Among 11 crystals that contain titanium, we look for one with a volume per atom of 10.5 Å³, within 0.1 Å³. The volume per atom is calculated with LDA+U in VASP for one candidate after another. For every candidate the mean atomic mass is known beforehand, and we list it below.

```
candidate                  mean atomic mass (u)
BaTi2PbO6 (P4/mmm)                           54
TiO2 (P4_2/mnm)                              27
BaSrTi2O6 (P4/mmm)                           42
Sr2HfTiO6 (P4/mmm)                           50
ZrTi3O8 (C222)                               30
TiO2 (I4_1/amd)                              27
SrTiO3 (cubic perovskite)                    37
Ba2HfTiO6 (P4/mmm)                           60
ZrTiO4 (I-4m2)                               34
BaTiO3 (cubic perovskite)                    47
HfTiPb2O6 (P4/mmm)                           74
```

Among crystals that contain titanium, a higher mean atomic mass has mostly gone together with a larger volume per atom in earlier results, and this guides our choice.

We begin with Sr2HfTiO6, for which the calculation gives 12.6 Å³. The result is above the target. We therefore try TiO2 (P4_2/mnm), with a lower mean atomic mass of 27 u, and obtain 10.5 Å³. That is close enough to the target of 10.5 Å³, so this crystal is our answer.